I am looking for the strain along [0001] under uniaxial stress at which the minimum direct gap of Na2SrSnO4 (P-6m2) comes to 1.20 eV (within 0.01 eV), using PBE in GPAW. For this question I am limited to the settings -1.6, -0.8, 0, +0.8 and +1.6 %, and I cannot place runs between them.

My first calculation was at -0.8 %. The result is 1.13 eV. The value is below the target, and with a single point I cannot tell which way to move. I tried +0.8 % next and got 1.20 eV. With that, the target of 1.20 eV is met within the tolerance, after two runs in total.